## Picking a crystal with a set minimum direct gap from crystals of three elements

Which of these 12 crystals of three elements has a minimum direct gap of 3.38 eV, give or take 0.10 eV? One candidate at a time, r2SCAN calculations in the unnamed code answer that. Based on earlier calculations, the candidates have the following formation energy:

```
candidate	formation energy (eV/atom)
CaTiO3 (P4mm)	-3.3958
LiIn5Se8 (F-43m)	-0.7848
Nb2Pd3Te8 (Pbam)	-0.4862
Mg5ZnTe6 (P-31m)	-0.8587
Al6GaP7 (Cm)	-0.7153
Ga3SbN4 (Cm)	-0.1025
TiSn3O8 (Immm)	-2.2079
AlCuS2 (P6_3/mmc)	-0.8593
SrCa2O3 (Immm)	-2.9285
InBO3 (R-3c)	-2.2869
In3As2P (P3m1)	-0.3826
LiSbS3 (R3c)	-0.4726
```

Earlier results for crystals of three elements show that those with a higher formation energy mostly have a smaller minimum direct gap, which helps guide the choice.

For In3As2P, the first candidate, the calculation gives 0.33 eV. To bring the value up, SrCa2O3 is next, as its formation energy is lower (-2.9285 eV/atom). The result is 3.38 eV. This crystal matches 3.38 eV within tolerance, which ends the search.